# Finding the strain along a shortest lattice vector under uniaxial stress that gives Cr3CoS4Br4 (single layer) the wanted work function

Using PBE in SIESTA, we look for the strain along a shortest lattice vector under uniaxial stress at which Cr3CoS4Br4 (single layer) reaches a work function of 5.64 eV, allowing 0.01 eV either way. Runs can only be done at the following settings: -1.2, 0, +1.2 and +2.4 %.

The first result, at 0 %, is 5.71 eV. That is too high, and from one run we cannot tell which way to go, so the second run is at +1.2 %. It gives 5.76 eV. The last two runs, joined by a straight line, point to about -1.7 %. So we take -1.2 %, the closest available setting, which gives 5.64 eV. With that, the result is inside the tolerance and no further runs are needed.

All runs mentioned so far are listed below in the order they were carried out.

```
strain (%)  work function (eV)
0                         5.71
1.2                       5.76
-1.2                      5.64
```